The surface energy of NbAs2 (C2/m) should come to 1.494 J/m², give or take 0.002 J/m². We vary the thickness of a film with (100) faces and compute the surface energy with PET-MAD-S 1.6 in UPET 0.3.1. The search is limited to 4.1, 8.1, 12.2 and 16.3 Å. Runs at other settings are not possible.

At 12.2 Å, the first run gives 1.490 J/m². That is too low. We need a second point to see the trend and choose 8.1 Å. The result is 1.462 J/m².

The last step went the wrong way. We go to the other side, to 16.3 Å, and get 1.494 J/m². At 16.3 Å, the value is 1.494 J/m², close enough to 1.494 J/m². Total: three runs.